Which of 15 crystals of space group R3m has a band gap of 4.185 eV, within 0.200 eV? We calculate the band gap one candidate at a time with r2SCAN+D4 in the unnamed plane-wave code.

For each candidate, the formation energy from earlier calculations is listed here.

```
candidate,formation energy (eV/atom)
AgSbSeS,-0.24
Zn2Cd2SeS3,-0.88
In2SeS,-0.71
In5SbAsP3,-0.30
RbLiBrF,-2.30
BiSbTe3,-0.20
Sb2TeSeS,-0.19
Rb2IBrO6,-0.93
Cd5SeS4,-0.83
AgBiPI,-0.14
Zn5SeS4,-0.99
Hg2AsI,-0.17
Al4SbAs2P,-0.50
Ga4CdBi4S,-0.15
RbLiIBr,-1.79
```

Earlier results for crystals of space group R3m point to a trend. A higher formation energy mostly comes with a smaller band gap, so we pick candidates accordingly. The first candidate is Al4SbAs2P, with a band gap of 0.717 eV. The result is below the target, which points to a crystal with a lower formation energy. For RbLiIBr, with a formation energy of -1.79 eV/atom, the value obtained is 4.191 eV. The value is within the tolerance, so the search ends with this crystal after two runs.